Target for CaSe (rock salt): minimum direct gap of 2.307 eV, tolerance 0.005 eV. The setting varied is thickness of a film with (001) faces. Calculations use BLYP in VASP. The crystal structures used here had been relaxed with PBE. We can compute at 8.9, 11.9, 14.9 and 17.9 Å, and at no setting in between.

At 8.9 Å the result is 2.350 eV.

Starting at an end of the range gave a value that was too high. That leaves settings on one side only. The next run uses 11.9 Å and gives 2.309 eV.

This result is close enough to 2.307 eV, and the search ends.